Share of O replaced by S required for a target band gap in MgO (rock salt)

MgO (rock salt): the share of O replaced by S is sought at which the band gap equals 4.195 eV within 0.200 eV. Runs use PBE+D3(BJ) in CP2K. Runs are available only at 0, 25, 50 and 100 %.

At 0 % the result is 4.504 eV. Run one sat at the edge of the available settings and came out too high. With one side left to search, 50 % is next. Result: 3.131 eV. Target between 0 % and 50 %. Intermediate run at 25 %: 3.688 eV. The search stops with no accepted setting. The results for 0 % and 25 %, which are neighbouring settings, enclose the target of 4.195 eV, but both miss the tolerance. 0 % gives the nearest value, 4.504 eV. A linear estimate places the target near 9 %.